Screening of crystals that contain germanium for a target band gap

This section searches 8 crystals that contain germanium for a band gap of 2.009 eV, within 0.080 eV. Calculations are done individually with Quantum ESPRESSO 7.5, using PBEsol.

Values of formation energy for each candidate, from earlier calculations, are listed below.

| candidate | structure | formation energy (eV/atom) |
|---|---|---|
| NaAlGe | half-Heusler | −0.029 |
| BaHfGe2O7 | Imma | −2.373 |
| Nb2GeO6 | R3 | −2.348 |
| Co3MoSi3Ge | R3 | −0.411 |
| GePb3O5 | I4/mcm | −1.283 |
| Mn2CoIrGe2 | P-6m2 | −0.170 |
| HfGeSnC | R3m | 0.449 |
| LaPd2Ge2 | I4/mmm | −0.887 |

In earlier results for crystals that contain germanium, formation energy and band gap mostly change in opposite directions. Candidates are chosen accordingly.

Starting with BaHfGe2O7, the result is 2.170 eV. Since the value is above the target, Nb2GeO6 is chosen next for its higher formation energy of −2.348 eV/atom. It yields 1.991 eV. This crystal is the one sought, and the search ends.